We determine the pressure at which the volume per atom of SnS2 (CdI2 type) reaches 20.250 Å³ within 0.100 Å³, using PET-OMat-S+D3(BJ) calculations in UPET. Runs are available at 0, 1.5, 3, 4.5 and 6 GPa and at no intermediate values.

At 0 GPa, the initial calculation yields 22.607 Å³.

The value so far is too high. Since pressure lowers the volume per atom, the next run uses 3 GPa and gives 20.820 Å³.

Linear estimation from the last two points suggests about 4.0 GPa, so 4.5 GPa is run next, yielding 20.232 Å³.

This lies within the tolerance of the target, so the search ends after three runs.